This search looks for the biaxial strain in the (100) plane that gives ZrHf2TiSi4 (Pm) a strain normal to the plane of -0.42 %, to within 0.08 %. Each run is a PET-OMAD-S calculation in UPET. Calculations are available only at -1.5, -0.75, +0.75 and +1.5 %.

At -0.75 %, the first result is 0.40 %.

The result so far was too high. Since a crystal that is stretched in a plane usually gets thinner across it, the next run used +1.5 %. It gave -0.74 %.

By a linear estimate, the target lies at about +0.87 %. The run is made at +0.75 %, the nearest possible setting. It yields -0.38 %.

The value is within the tolerance of the target, so the search stopped.